The goal is the strain along [100] under uniaxial stress at which YScTa2Ga4As4 (C222) has a volume per atom of 17.419 Å³, to within 0.020 Å³. Each run uses PBEsol in VASP. The available settings are -1, 0, +1 and +2 %. No others can be computed.

At 0 %, the result is 17.182 Å³. The result is too low, and stretching a crystal usually gives it more volume. So +1 % is the next setting. It yields 17.302 Å³.

A straight line through the last two runs reaches the target near +2.0 %. The nearest available setting is +2 %, which gives 17.419 Å³. The target is 17.419 Å³, and this result lies within the tolerance. We stop here.